At what pressure does the lattice parameter c of LuF3 (P-3m1) come to 4.155 Å? A result within 0.005 Å is accepted, and each run is made with PET-OMat-S+D3(BJ) in UPET 0.3.1. Only a limited set of settings is available for the calculations, namely 0, 4, 8 and 12 GPa.

A first run is made at 0 GPa, and a value of 4.239 Å is obtained.

It is known that pressure usually shortens the lattice parameters. With the current value too high, the setting is therefore moved to 8 GPa, and 4.158 Å is obtained. The result agrees with the target within the tolerance, so the search is stopped after two runs.